Selecting from crystals of space group Pm-3n by linear thermal expansion coefficient at 300 K

The question here is which of the 9 crystals of space group Pm-3n comes to a linear thermal expansion coefficient at 300 K of 7.07 ×10⁻⁶/K, to within 0.20 ×10⁻⁶/K. Calculations are done one candidate at a time, with PBEsol in VASP. Values of shear modulus from earlier calculations are listed for every candidate below.

| candidate | shear modulus (GPa) |
|---|---|
| Mo3Ge | 129 |
| V3Au | 76 |
| V3Pt | 106 |
| AlMo3 | 130 |
| Cr3Sn | 97 |
| Ta3Sb | 92 |
| Ti3Hg | 77 |
| Nb3Os | 97 |
| Hf3Ge | 50 |

Among crystals of space group Pm-3n, a higher shear modulus has mostly gone with a smaller linear thermal expansion coefficient at 300 K in earlier results. The search used this as a guide. First candidate: Nb3Os, 5.36 ×10⁻⁶/K. With the result too low, the next choice is V3Au, which has a lower shear modulus (76 GPa). The calculation gives 7.84 ×10⁻⁶/K. On a linear estimate the target corresponds to a shear modulus of about 83 GPa. Among those left, Ti3Hg lies closest with 77 GPa. Its result is 9.76 ×10⁻⁶/K. Ti3Hg did not follow the expected tendency and moved away from the target, so shear modulus is only a partial guide. Further candidates follow. To bring the value down, a candidate with a higher shear modulus is needed. Ta3Sb, whose shear modulus is 92 GPa, gives 6.96 ×10⁻⁶/K. As this is close enough to the target of 7.07 ×10⁻⁶/K, no further crystals were examined.